## Finding a wanted defect formation energy within point defects in crystals that contain nickel

This search looked for a defect formation energy of 1.7 eV, within 0.2 eV, among 12 point defects in crystals that contain nickel. The defect formation energy was computed candidate by candidate with r2SCAN+rVV10 in the unnamed plane-wave code.

The outward shift of the neighbours of each candidate was known from earlier calculations and is listed below.

```
candidate    crystal structure                                                                   defect  mean outward shift of neighbours (Å)
LiNi2P2                 I4/mmm                                             Ni vacancy, cell of 24 atoms                                -0.048
Co5NiS8                  F-43m               Ni-on-S antisite (next to 3 Co and 1 Ni), cell of 28 atoms                                 0.111
ThNi2              cubic Laves                                             Th vacancy, cell of 23 atoms                                -0.087
Ni2Cu7                   P-31m                                             Ni vacancy, cell of 26 atoms                                -0.015
Mg6NiO8                  Fm-3m                                      Ni-on-Mg antisite, cell of 30 atoms                                 0.001
NiRuSiGe                  P2_1                                      Si-on-Ru antisite, cell of 32 atoms                                 0.002
MnNiHO3                 Cmc2_1                                             Ni vacancy, cell of 23 atoms                                 0.095
NiWO4                     P2/c                                             Ni vacancy, cell of 23 atoms                                 0.108
Ti2CoNi2Si4               P3m1                     Ni vacancy (next to 5 Si and 3 Ti), cell of 35 atoms                                -0.056
ScNiSb            half-Heusler                                             Sb vacancy, cell of 47 atoms                                 0.124
Al2NiRu                Heusler                                      Al-on-Ru antisite, cell of 32 atoms                                 0.065
Ni4CuAuSn2                R-3m  Au-on-Ni antisite (next to 1 Au, 3 Cu, 6 Ni and 4 Sn), cell of 32 atoms                                 0.044
```

Among point defects in crystals that contain nickel, a larger outward shift of the neighbours had mostly gone with a higher defect formation energy in earlier results. The search used this as a guide, within point defects in crystals that contain nickel only.

Candidate 1, the Ni vacancy in MnNiHO3, gave a defect formation energy of 2.6 eV. Above target, so the search moved to a smaller outward shift of the neighbours: the Al-on-Ru antisite in Al2NiRu (0.065 Å) gave 2.1 eV. From the last two points, a straight line gave about 0.041 Å for the outward shift of the neighbours at the target. The Au-on-Ni antisite in Ni4CuAuSn2, with 0.044 Å, was nearest among those left and gave 0.8 eV. The search ended without a match. Based on the results so far and the rule that guided the search, the wanted crystal was expected to have an outward shift of the neighbours between 0.044 Å and 0.065 Å, but no untried candidate fell in that range. The closest result was that of the Al-on-Ru antisite in Al2NiRu, at 2.1 eV.